# Picking a crystal with a given mean nearest-neighbour distance from crystals that contain zinc

This search goes through 14 crystals that contain zinc to find one with a mean nearest-neighbour distance of 2.1541 Å, within 0.0400 Å. The mean nearest-neighbour distance is calculated for one candidate at a time, using PBE in VASP. We already have the mean atomic mass for each candidate, so we list it here:

```
candidate	structure	mean atomic mass (u)
Ti2ZnCdSe2C2	Pmm2	57
Mg4ZnO5	C2/m	24
MgZn3Ge2Sn2N8	P1	45
Zn3HgSeS3	P3m1	71
Zn3CuO4	Amm2	40
ZnCd2TeSeS	Pmn2_1	88
ZnTlAg6	P4/mmm	115
ZnAl2	P-3m1	40
Zn3P2O8	C2/c	30
MgZn2S3	P3m1	42
ZnHgS2	P4/mmm	83
HfZn2	cubic Laves	103
MgZnSiGeN4	P1	31
ZnHgPb6S8	P2/m	110
```

Among crystals that contain zinc, a higher mean atomic mass has mostly gone together with a larger mean nearest-neighbour distance in earlier results, which helps guide the choice here. The first candidate is ZnTlAg6, and its mean nearest-neighbour distance comes out as 2.8942 Å. To bring the value down, we choose a crystal with a lower mean atomic mass, namely Ti2ZnCdSe2C2 (57 u). The result is 2.1650 Å. The result falls inside the tolerance, so this crystal is the one we were after.